Task: among 14 crystals of space group Pnma, find one with a maximum atomic spin moment of 4.29 μB to within 0.20 μB. Candidates are calculated one after another with PBE+U in VASP 6.6.1. Below is the volume per atom per candidate, as found in earlier calculations.

```
candidate   volume per atom (Å³)
MnPO4                       11.5
GaCdCoO4                    10.2
EuMnSe2                     29.2
EuSiAs                      26.5
GdTeF                       26.4
NiCuAgO2                    12.8
EuICl                       31.5
BaGd2O4                     16.5
GdAlRh                      19.7
Ca2GdGaAs3                  25.1
MnCdFeO4                    11.0
BaFeSiO4                    15.1
EuGaPd2                     20.2
NaMnPO4                     12.3
```

In earlier results for crystals of space group Pnma, those with a larger volume per atom mostly showed a larger maximum atomic spin moment. So we lean on the volume per atom when choosing.

1. First candidate: GaCdCoO4, with a maximum atomic spin moment of 0.00 μB.
2. Too low, so we chose Ca2GdGaAs3, with a larger volume per atom of 25.1 Å³. It gives 7.02 μB.
3. Going by a linear estimate, the target sits at a volume per atom of about 19.3 Å³. We ran GdAlRh (19.7 Å³), the closest left, and got 6.93 μB.
4. Since the value exceeds the target, the next candidate is MnCdFeO4, whose volume per atom is smaller at 11.0 Å³. Its result is 4.28 μB.

That matches 4.29 μB within the tolerance, so this is our crystal.